Calculations with PBEsol in the unnamed code are used to find the share of Bi replaced by Sb at which the lattice parameter a of BiBrO (single layer) comes to 3.8117 Å, within 0.0050 Å. Runs are possible at 0, 25, 50, 75 and 100 %, and not at any setting in between.

At 0 %, the first run yields 3.8916 Å. The search began at the edge of the available settings, where the result came out too high. This leaves one direction open, and the run with 25 % gives 3.8623 Å.

A linear estimate from the last two results places the target near 68 %, so the next run is at 75 %, the closest setting. It gives 3.8094 Å. Since this falls within the tolerance, the search is complete after three runs.